The question here is at which share of Cd replaced by Hg the density of Cd4TeSeS2 (Amm2) reaches 7.8 g/cm³, within 0.1 g/cm³. Calculations with PBEsol in VASP 6.6.1 are used to answer it. Within this work, runs are possible at 0, 25, 50, 75 and 100 % and at no other settings.

With 25 % as the first setting, the result is 6.0 g/cm³. Since the value is too low and one run alone cannot show the direction, a second run follows at 0 %, giving 5.4 g/cm³. Since the last step moved away from the target, the search turns to 50 % on the other side, giving 6.6 g/cm³. The last step went the right way but not far enough, so the next run is at 75 %, further on. It gives 7.2 g/cm³. The last two runs, joined by a straight line, place the target at about 100 %. At 100 %, the nearest setting to that, the result is 7.8 g/cm³. The tolerance is satisfied at this point, which concludes the search.